To find which of 8 crystals that contain copper reaches a formation energy of -0.968 eV/atom within 0.030 eV/atom, the candidates are calculated one after another with VASP 6.6.1 at the r2SCAN level. Each candidate's mean atomic mass, known from the outset, is collected in the table that follows.

| candidate | structure | mean atomic mass (u) |
|---|---|---|
| Cu2HgPbSeS3 | Cc | 88.75 |
| CuAgAu4Sn6 | R3 | 139.30 |
| BaCaCu4O4 | I-4m2 | 49.56 |
| Al4NiCuRhRu | Pm | 54.27 |
| GaCuHg2S4 | Ama2 | 82.84 |
| YCuAs2 | P4/nmm | 75.57 |
| HfZnCu2S4 | I-4 | 62.40 |
| Al5CuIr | Cm | 55.81 |

Earlier results for crystals that contain copper show that those with a higher mean atomic mass mostly have a higher formation energy, and this trend guided the choice of candidates.

BaCaCu4O4 is taken as the first candidate and yields -1.514 eV/atom.

The value lies below the target, which points to a candidate whose mean atomic mass is higher. For Cu2HgPbSeS3, with 88.75 u, the result is -0.285 eV/atom.

The linear estimate points to a mean atomic mass of about 66.97 u, and among the crystals still available HfZnCu2S4, at 62.40 u, lies closest. It gives -0.961 eV/atom.

The crystal thus satisfies the requirement, and the search concluded after three runs.